Screening crystals of three elements for a target density

Using RPBE in VASP, we calculate the density of 14 crystals of three elements one at a time until we find one at 5.4 g/cm³, within 0.4 g/cm³. The mean atomic mass is already known for each candidate and is listed in the table below.

| candidate | mean atomic mass (u) |
|---|---|
| Al2BN3 (I-4m2) | 18 |
| Ge2SnPb (R3m) | 118 |
| GaBO3 (R-3c) | 26 |
| Al5InP6 (P31m) | 36 |
| CoRe2Si (F-43m) | 115 |
| TaMoN2 (Pmm2) | 76 |
| Mn3AlC (Pm-3m) | 41 |
| TiVSi2 (Cmmm) | 39 |
| BaHCl (P4/nmm) | 58 |
| YTaO4 (P-4m2) | 56 |
| Si6GeC (R3) | 32 |
| GaInSb2 (P-4m2) | 107 |
| PtWSi (half-Heusler) | 136 |
| Ti2GeC (P6_3/mmc) | 45 |

A useful guide comes from earlier results for crystals of three elements: where the mean atomic mass is higher, the density is mostly higher as well.

1. We started with TiVSi2, which gives 4.6 g/cm³.
2. This falls short of the target. A candidate with a higher mean atomic mass is needed, and Ti2GeC, with a mean atomic mass of 45 u, gives 5.4 g/cm³.

Ti2GeC meets the target with 5.4 g/cm³, after two runs.